This memo reports a search among 11 crystals of space group Cc for one with a band gap of 1.867 eV, to within 0.100 eV. Candidates are calculated one after another with PBE using GPAW.

Earlier calculations give the mean nearest-neighbour distance for every candidate, as listed below.

```
candidate,mean nearest-neighbour distance (Å)
CO2,1.39
LiPSe2,2.40
GaCuAsCl,2.35
Li2GeSeS2,2.31
Si2Ge3Sn,2.46
Al2S3,2.24
AlAgTeSe,2.55
NaHgAsS3,2.41
Ge2CSO,1.93
SiGeCSO,1.83
GaIn2As3,2.56
```

For crystals of space group Cc, earlier results link a larger mean nearest-neighbour distance to a smaller band gap in most cases. The choice of candidates follows that trend. The first candidate is NaHgAsS3, and its band gap comes out as 1.685 eV. Next, LiPSe2, picked for its smaller mean nearest-neighbour distance of 2.40 Å because the last value was too low. It returns 0.836 eV. LiPSe2 goes against the rule of thumb, showing that mean nearest-neighbour distance does not fully determine the result. Further candidates follow. Since the result falls short, Al2S3 is chosen for its smaller mean nearest-neighbour distance of 2.24 Å. Result: 2.784 eV. Linear estimate from the last two results: a mean nearest-neighbour distance of about 2.32 Å. The closest candidate left is Li2GeSeS2, at 2.31 Å, which yields 1.915 eV. This is the crystal the search was looking for, so it ends here.